Among 8 crystals of space group C222, which one reaches a density of states near the Fermi level of 0.43 states/eV per atom within 0.01 states/eV per atom? LDA calculations in FLEUR MaX-R8.1 test one candidate at a time. All structures come from an earlier relaxation with PBEsol. The mean atomic mass of the candidates, known in advance, is listed below.

| candidate | mean atomic mass (u) |
|---|---|
| AuPdBi4Sb4 | 162.6 |
| AuSn8Sb | 126.8 |
| SiGeSn2 | 84.5 |
| Y2FeCo3B4 | 45.4 |
| AuPdSn4Sb4 | 126.5 |
| NiAuSn8 | 120.5 |
| AgAuSn8 | 125.5 |
| SiGePb2 | 128.8 |

Among crystals of space group C222, a higher mean atomic mass has mostly gone with a higher density of states near the Fermi level in earlier results, and the search uses this as a guide.

The search starts with AuPdSn4Sb4, which gives 0.47 states/eV per atom. Since the value lies above the target, SiGeSn2 is chosen next for its lower mean atomic mass of 84.5 u. It yields 0.42 states/eV per atom. This crystal meets the target of 0.43 states/eV per atom within the tolerance and is the one that was looked for.